Here the question is which crystal among 11 films that contain yttrium reaches a band gap of 4.6 eV, within 0.1 eV. We calculate the band gap candidate by candidate with r2SCAN in VASP 6.6.1. The table below lists the mean nearest-neighbour distance of every candidate, taken from earlier calculations.

```
candidate       crystal structure    film  mean nearest-neighbour distance (Å)
YAuO2(10-10)             P6_3/mmc   6.1 Å                               2.0525
YSe(001)                rock salt   5.7 Å                               2.8827
YTeCl(11-20)               P6_3mc   6.4 Å                               2.7272
YHg(110)                CsCl type   7.8 Å                               3.1796
YN(001)                 rock salt   7.3 Å                               2.3725
Y2C(11-20)                   R-3m   8.9 Å                               2.3413
YAs(001)                rock salt  17.2 Å                               2.8819
YAlO3(11-20)                 R-3c   5.3 Å                               1.9111
YAl2GaN4(010)                C2/m   4.6 Å                               2.0041
YSc2InN4(100)              I4/mmm   9.3 Å                               2.2378
YSc2In3N6(100)               C2/m  13.9 Å                               2.2784
```

The choice of candidates is guided by earlier results for films that contain yttrium, in which a larger mean nearest-neighbour distance mostly comes with a smaller band gap.

1. The calculation for YAl2GaN4(010), our first candidate, yields 0.0 eV.
2. Because the value is below the target, we look for a smaller mean nearest-neighbour distance and take YAlO3(11-20) (1.9111 Å). Its result is 4.6 eV.

This matches the target of 4.6 eV, so the search stops after two runs.